Calculations with WC in SIESTA 5.4.2 serve to locate the biaxial strain in the (110) plane at which LaRu2P2 (I4/mmm) reaches a strain normal to the plane of −0.968 %, within 0.100 %. Only the settings -2.4, -1.2, +1.2 and +2.4 % were available for the runs.

Starting at +1.2 %, the calculation gives −0.511 %.
With the value too high, the choice of the next setting follows from the fact that a crystal that is stretched in a plane usually gets thinner across it. It is +2.4 %, with a result of −0.990 %.
With this value inside the tolerance, the search stops after two runs.
Exactly −0.968 % would, by interpolation between the runs, correspond to about +2.34 %.